## Finding the biaxial strain in the (001) plane that gives KMgF3 (cubic perovskite) a target static permittivity

I searched for the biaxial strain in the (001) plane at which the static permittivity of KMgF3 (cubic perovskite) comes to 7.9, with a tolerance of 0.1, running PBEsol in VASP 6.6.1. The only settings I can do runs at are 0, +1, +2 and +3 %.

My first run was at 0 %, which gives 6.8. A run at one limit of the range gave a value that is too low. The search can only move inward from there. Next comes +1 %, with a result of 7.1. Linearly, the last two runs point to about +3.7 %. I used +3 %, the nearest available setting, which comes out at 8.0. That meets the target within the tolerance, after three runs.